# Setting the transverse strain of Ge3Sn (R3m) by adjusting the strain along [11-20] under uniaxial stress

The task is to find the strain along [11-20] under uniaxial stress at which Ge3Sn (R3m) has a transverse strain of -0.47 %, to within 0.10 %. The transverse strain is calculated with SevenNet-l3i5 in SevenNet. Only the settings -3, -1.5, +1.5 and +3 % are available for the runs, so the answer has to be one of these.

We start at -3 %. The result is 1.01 %. It is known that a crystal that is stretched in one direction usually shrinks across it. Since the value so far is too high, this points the search toward -1.5 %, and that setting gives 0.50 %.

From a straight line through the two latest points, the target should be near +1.4 %. At +1.5 %, the nearest possible setting, we get -0.50 %. No more runs are needed, since this result is within the tolerance of the target.